Searching among crystals of space group I-42d for a target maximum zone-centre phonon frequency without LO shift

Here we search 10 crystals of space group I-42d for a maximum zone-centre phonon frequency without LO shift of 322 cm⁻¹ within 7 cm⁻¹. We run LDA calculations in CP2K, one candidate after the other. From earlier calculations we already know the bulk modulus of every candidate. These values are collected in the following table.

| candidate | bulk modulus (GPa) |
|---|---|
| InCuSe2 | 68 |
| In2BiAs | 48 |
| In2AsP | 65 |
| CdSiAs2 | 71 |
| ZnPbP2 | 71 |
| TlAgSe2 | 55 |
| CdGeAs2 | 65 |
| Zn2TeSe | 63 |
| Al2GeSe | 63 |
| ZnGeSb2 | 55 |

Earlier results for crystals of space group I-42d show that those with a higher bulk modulus mostly have a higher maximum zone-centre phonon frequency without LO shift. We use this to guide the choice.

The search starts at In2BiAs, and the maximum zone-centre phonon frequency without LO shift we obtain is 215 cm⁻¹. Too low. We therefore choose TlAgSe2, with a higher bulk modulus of 55 GPa, and obtain 188 cm⁻¹. The result for TlAgSe2 moved away from the target, against the rule of thumb. So bulk modulus is not all that counts, and we carry on with the search. Since we are below the target, we move to a higher bulk modulus. The candidate is CdSiAs2 (71 GPa), and it gives 388 cm⁻¹. Too high. We therefore choose In2AsP, with a lower bulk modulus of 65 GPa, and obtain 326 cm⁻¹. So this crystal fits the target within the tolerance, and we stop here.